**On the choice of biaxial strain in the (001) plane for a specified density in CsPH2O4 (P2_1)**

This section determines, by calculation with PBEsol in VASP 6.6.1, the biaxial strain in the (001) plane that gives CsPH2O4 (P2_1) a density of 3.31 g/cm³ to within 0.01 g/cm³. At settings other than -2.4, -1.6, -0.8 and 0 %, no runs could be done.

The first run, at −0.8 %, gives 3.34 g/cm³. It is known that stretching a crystal usually lowers its density. With the current value too high, the search therefore moves to 0 %, where the result is 3.31 g/cm³. The deviation from the target is now within the tolerance, and the search is concluded.